## Locating the pressure at which HgSe (zinc blende) attains a given maximum zone-centre phonon frequency without LO shift

We sought the pressure at which the maximum zone-centre phonon frequency without LO shift of HgSe (zinc blende) reaches 135 cm⁻¹ to within 2 cm⁻¹, using PBEsol calculations in VASP. Runs are available at 0, 2, 4, 6 and 8 GPa and at no other settings.

The first run was performed at 0 GPa and gave 125 cm⁻¹.
The result at the limiting setting was too low, which left a single direction open for the search. The value obtained with 4 GPa was 146 cm⁻¹.
A straight line through the last two points reaches the target at about 1.9 GPa. The nearest available setting is 2 GPa, which gave 136 cm⁻¹.
With this value inside the tolerance, the search was concluded.